Here is our question. At which strain along [001] under uniaxial stress does the mean nearest-neighbour distance of Ba2HfTaO6 (P4/mmm) reach 2.2180 Å, within 0.0010 Å? We answer it with PBE calculations in GPAW. Only the following settings can be chosen for a run: -3.6, -2.4, -1.2 and 0 %.

First we try 0 %. We obtain 2.2434 Å.

The current value is too high. Here the physics helps, since stretching a crystal usually moves its atoms apart. The next setting is therefore -2.4 %. It gives 2.2280 Å.

Let us use a straight line through the last two results. It suggests about -4.0 %. The closest setting we can run is -3.6 %. The result there is 2.2180 Å.

This result is within the tolerance. No more runs are needed.